## Target mean nearest-neighbour distance for CuSe (P6_3/mmc) and the biaxial strain in the (0001) plane that gets there

For CuSe (P6_3/mmc), at which biaxial strain in the (0001) plane does the mean nearest-neighbour distance come to 2.3862 Å within 0.0030 Å? This is settled by PET-OMat-S calculations in UPET. The set-up allows -1.6, -0.8, 0, +0.8 and +1.6 % only, so any answer has to come from one of these.

We begin at -0.8 %, which gives 2.3697 Å. 0 % was chosen next because stretching a crystal usually moves its atoms apart and the last value was too low. It comes out at 2.3844 Å. That meets the target: 0 %, with 2.3844 Å, after two runs in all.